The aim here is to find the pressure that gives TiSn3Se6S2 (P3m1) a density of 5.69 g/cm³ within 0.03 g/cm³. All calculations were done with PBE+D3(BJ) in VASP. Only 0, 1.5, 3 and 4.5 GPa can be used as settings.

A first run at 0 GPa results in 5.48 g/cm³. The value so far is too low. Since pressure raises the density, I moved to 1.5 GPa, which gave 5.71 g/cm³. The value is within the tolerance, so the search was complete after two runs.